Matching a prescribed minimum direct gap within crystals that contain phosphorus

Calculations with rSCAN in GPAW, carried out for one candidate at a time, are used to find which of 12 crystals that contain phosphorus has a minimum direct gap of 0.76 eV within 0.07 eV.

Earlier calculations give the volume per atom of each candidate, as listed in the following table.

```
candidate          volume per atom (Å³)
Al2GaP3 (I-4m2)                  20.501
B2SbP (P-4m2)                    14.562
GaP (R-3m)                       20.621
Al2GaAs2P (P3m1)                 22.074
GaIn2AsP2 (P3m1)                 24.758
Al4Sb2AsP (P3m1)                 25.358
Al4AsP3 (Amm2)                   21.061
In2AsP (R3m)                     26.929
AgPO3 (R3m)                      13.781
Ga3AsP2 (I-4m2)                  21.302
B3AsP2 (P3m1)                    12.302
GaP (zinc blende)                20.541
```

Earlier calculations on crystals that contain phosphorus indicate that volume per atom and minimum direct gap mostly move in opposite directions: a larger volume per atom usually accompanies a smaller minimum direct gap. The candidates are chosen accordingly.

1. Calculated first, Ga3AsP2 has a minimum direct gap of 1.73 eV.
2. The value lies above the target. The search therefore moves to In2AsP, with a larger volume per atom of 26.929 Å³, and obtains 0.46 eV.
3. The last two results, taken on a straight line, point to a volume per atom of about 25.600 Å³. The closest remaining crystal, Al4Sb2AsP with 25.358 Å³, gives 0.76 eV.

This crystal is therefore the one sought, and the search ends.